# Searching among crystals that contain nitrogen for a chosen band gap

The aim of this search is to find which of 10 crystals that contain nitrogen has a band gap of 2.485 eV, within 0.050 eV. The band gap is calculated with SCAN in GPAW for one candidate at a time.

The known values of the mean atomic mass for the candidates are collected in the following table.

| candidate | mean atomic mass (u) |
|---|---|
| NaSbN2 (R-3m) | 43.2 |
| NaLiNb2N4 (P2/m) | 34.0 |
| ScAlN2 (P-4m2) | 25.0 |
| NaTiCuN2 (P-4m2) | 32.5 |
| Sc2AlN3 (P-3m1) | 26.5 |
| CaTaNO2 (P4/mmm) | 53.4 |
| KTiCuN2 (P-4m2) | 35.7 |
| TaN (rock salt) | 97.5 |
| Sc2InN3 (P-3m1) | 41.1 |
| RbTiCuN2 (P-4m2) | 45.0 |

For crystals that contain nitrogen, it is known from earlier results that the mean atomic mass and the band gap mostly move in opposite directions: those with a higher mean atomic mass tend to have a smaller band gap. This served as a guide in choosing.

1. Starting with KTiCuN2, the calculated band gap is 1.214 eV.
2. This is too low, so a crystal with a lower mean atomic mass is tried next: ScAlN2, whose mean atomic mass is 25.0 u. It gives 2.518 eV.

The result agrees with the target of 2.485 eV within the tolerance, and the search among the crystals ends here.